For CdTe (zinc blende), the mean nearest-neighbour distance is to be brought to 2.799 Å, within 0.001 Å, by choosing the biaxial strain in the (110) plane. Calculations with PBEsol in VASP at different settings settle the question. Calculations are available only at -1.5, -1, -0.5 and 0 %, so the answer has to be chosen from among these settings.

The first run, at 0 %, gives 2.812 Å.

We know that stretching a crystal usually moves its atoms apart. With the value so far too high, this tells us to continue with −1 %, and that run yields 2.799 Å.

This is within the tolerance, so the search ends here after two runs.